## Finding the number of layers that gives AuBr (P4_2/ncm) a chosen minimum direct gap

We seek the number of layers at which AuBr (P4_2/ncm) has a minimum direct gap of 2.06 eV, within 0.02 eV. The calculations use r2SCAN+D3(BJ) in VASP 6.6.1. We can run the calculation at 1, 2, 3 and 4 layers, and at no other setting.

We start at 1 layer. The result is 2.34 eV. An extreme setting was tried first. The value there is too high. Only one direction is left open. Setting 2 layers is run next. It yields 2.07 eV. This meets the target. The answer is 2 layers, with 2.07 eV. The search took two runs.